Using MACE-MPA-0 in MACE 0.3.16, we calculated the Debye temperature of one candidate at a time, looking among 12 crystals of three elements for a value of 207 K within 20 K.

From earlier calculations, the volume per atom was available for all candidates, as shown here.

```json
[
  {"candidate": "Hf3Ti2C5", "structure": "Immm", "volume per atom (Å³)": 11.73},
  {"candidate": "HfTaB2", "structure": "P4/mmm", "volume per atom (Å³)": 13.16},
  {"candidate": "Co2NiPt", "structure": "C2/m", "volume per atom (Å³)": 12.39},
  {"candidate": "AlCo2W", "structure": "P4/mmm", "volume per atom (Å³)": 12.29},
  {"candidate": "Ru3PbO8", "structure": "C2/m", "volume per atom (Å³)": 11.95},
  {"candidate": "AlCu6Rh", "structure": "P-6m2", "volume per atom (Å³)": 12.57},
  {"candidate": "Hf3CN2", "structure": "P-3m1", "volume per atom (Å³)": 11.87},
  {"candidate": "FeNiB", "structure": "Amm2", "volume per atom (Å³)": 8.97},
  {"candidate": "NaGaSe2", "structure": "I-42d", "volume per atom (Å³)": 27.22},
  {"candidate": "Sr3Rh2O7", "structure": "I4/mmm", "volume per atom (Å³)": 13.60},
  {"candidate": "ZrCdO3", "structure": "R3c", "volume per atom (Å³)": 13.52},
  {"candidate": "AlCd2Pd", "structure": "Pm", "volume per atom (Å³)": 19.34}
]
```

For crystals of three elements, earlier results indicated that a larger volume per atom mostly went with a lower Debye temperature. We used this to choose among the candidates.

Starting with Ru3PbO8, we found a Debye temperature of 426 K.

Being too high, the result led to the choice of AlCd2Pd, a crystal with a larger volume per atom of 19.34 Å³, which yielded 203 K.

This crystal met the target within the tolerance, and the search ended after two runs.